## Determination of the share of Se replaced by S at which GeSnTeSe (R3m) attains a target density

For GeSnTeSe (R3m), the share of Se replaced by S giving a density of 5.86 g/cm³, with a tolerance of 0.02 g/cm³, was searched for. The calculations were carried out at the PBEsol level using GPAW 26.7.0. No runs can be carried out except at 0, 33.3, 66.7 and 100 %.

A first calculation was made at 0 %, yielding 6.30 g/cm³.
A value above the target was obtained in the first run, which used a setting at one end of the range. The search is therefore continued on the one remaining side, with 66.7 %. The result is 6.00 g/cm³.
Drawing a straight line through the last two points yields about 98 % for the target. The next run was therefore performed at 100 %, giving 5.85 g/cm³.
The target of 5.86 g/cm³ is thus met within the tolerance, and the search is ended after three runs.